For GdScO3 (Pnma), we look for the share of Gd replaced by Y at which the lattice parameter c equals 5.438 Å within 0.003 Å. Each run uses PBEsol in the unnamed plane-wave code. The calculations cover only the settings 0, 25, 50, 75 and 100 %.

We begin at 75 % and obtain 5.404 Å.

This value is too low, and one run does not tell us which way to go, so we add a second run at 25 %. It gives 5.432 Å.

The previous step moves toward the target but stops short of it. A run further on, at 0 %, returns 5.446 Å.

The target 5.438 Å falls between the results for 0 % and 25 %, which neighbour each other among the settings. Since neither result lies within the tolerance, the search ends with 25 % as the closest setting, at 5.432 Å. A straight line between the two results reaches the target near 14 %.